Here the aim was a net spin moment per atom of 0.327 μB, within 0.030 μB, among 9 crystals that contain chromium. Each candidate was calculated in turn at the LDA level in CP2K 2026.2. For the geometries, we relied on an earlier relaxation with PBE.

As a starting point, the following table gives the density of states near the Fermi level of each candidate from earlier calculations.

| candidate | DOS within 0.2 eV of the Fermi level (states/eV per atom) |
|---|---|
| LaCrO3 (P6_3/mmc) | 0.7 |
| Cr2AsP (Pmn2_1) | 1.0 |
| LaMnCrGe2 (I-4m2) | 1.2 |
| CrGeTe2 (P-3m1) | 0.4 |
| CrS2 (I-42d) | 0.4 |
| VCrO3 (R32) | 1.5 |
| Cr3FeSi4 (R3) | 0.8 |
| CrTeC (Pmn2_1) | 0.3 |
| CrPb (NiAs type) | 0.8 |

Guided by earlier results for crystals that contain chromium, candidates were chosen on the basis that a higher density of states near the Fermi level mostly goes with a smaller net spin moment per atom among them.

The first candidate, VCrO3, gives a net spin moment per atom of 0.000 μB. Being too low, the value calls for a lower density of states near the Fermi level. For Cr2AsP, with 1.0 states/eV per atom, the result is 0.310 μB. With this result within the tolerance, the crystal meets the target of 0.327 μB, and no further candidates were examined.